The question is which biaxial strain in the (100) plane brings the mean nearest-neighbour distance of W2MoSi6 (C222) to 2.5747 Å within 0.0030 Å. It is answered by runs with r2SCAN in GPAW. Runs are possible only at -1.6, -0.8, 0, +0.8 and +1.6 %.

The search starts at 0 %. The result is 2.5610 Å. So far the value is too low. It is known that stretching a crystal usually moves its atoms apart. This points to +0.8 % as the next setting. The result is 2.5755 Å. This is within the tolerance. The search ends. Interpolated between the runs, the setting for exactly 2.5747 Å is about +0.756 %.